The question is which of 9 crystals that contain hafnium has a band gap of 3.25 eV, within 0.10 eV. I calculated the band gap for one candidate at a time, with RPBE in GPAW. The crystal structures had been relaxed beforehand with r2SCAN, a different method from the one used here.

The candidates and their known mean atomic mass:

| candidate | structure | mean atomic mass (u) |
|---|---|---|
| Hf3NbO8 | P-4m2 | 63 |
| Hf2SiSnO8 | Cmm2 | 53 |
| BaHf2SnO6 | Pmm2 | 71 |
| HfTiTa2N4 | P2/m | 81 |
| Hf2TiSiO8 | I-4m2 | 47 |
| KLaHf2O6 | Amm2 | 63 |
| Hf6CN3 | Pm | 112 |
| HfTiTaNbN4 | P2/m | 70 |
| Hf2SiSnO8 | Imm2 | 53 |

I went by a trend seen in earlier results for crystals that contain hafnium. Those with a higher mean atomic mass mostly have a smaller band gap. I started with Hf6CN3, which gives 0.00 eV. This falls short. BaHf2SnO6 has a lower mean atomic mass, 71 u, so I tried it next. It gives 3.28 eV. So this is the crystal that meets 3.25 eV.